Finding the pressure that gives BiSbTe3 (P2/m) the wanted mean nearest-neighbour distance

We look for the pressure that gives BiSbTe3 (P2/m) a mean nearest-neighbour distance of 3.0405 Å, within 0.0008 Å. Each run is an r2SCAN+D4 calculation in VASP. Pick the setting from this list: 0, 0.5, 1 and 1.5 GPa. Other values cannot be run.

At 0 GPa, the first run gives 3.0503 Å.
So far the result is too high. We use a known fact here: pressure usually brings the atoms closer together. This points to 1 GPa, which gives 3.0399 Å.
This is within the tolerance, so the search ends.
If we interpolate between the runs, we get exactly 3.0405 Å at about 0.942 GPa.